At which biaxial strain in its plane does the ionisation energy of PdTe2 (single layer) reach 5.374 eV, within 0.006 eV? This is determined by calculations with r2SCAN in VASP 6.6.1. Runs are possible only at the following settings: -2, -1, 0, +1 and +2 %.

The search begins at 0 %, which gives 5.341 eV. Too low, but one run does not show which way to go. At +1 %, 5.358 eV is obtained. A straight line through the last two runs reaches the target at about +1.9 %. The nearest available setting, +2 %, gives 5.377 eV. This falls within the tolerance, so no further settings were tried.